### Finding the biaxial strain in the (100) plane at which SiO2 (rutile) reaches a target strain normal to the plane

Calculations with PBEsol+D3 in SIESTA were used to determine the biaxial strain in the (100) plane at which SiO2 (rutile) attains a strain normal to the plane of -1.49 %, within 0.20 %. Only the settings -1.6, -0.8, +0.8 and +1.6 % are accessible in the present set of runs.

We started at -0.8 %, which gives 0.83 %.
At this stage the result was too high. It is known that a crystal that is stretched in a plane usually gets thinner across it, so +1.6 % was chosen next, giving -1.49 %.
The target is thus reached at +1.6 %, with -1.49 %, after two runs.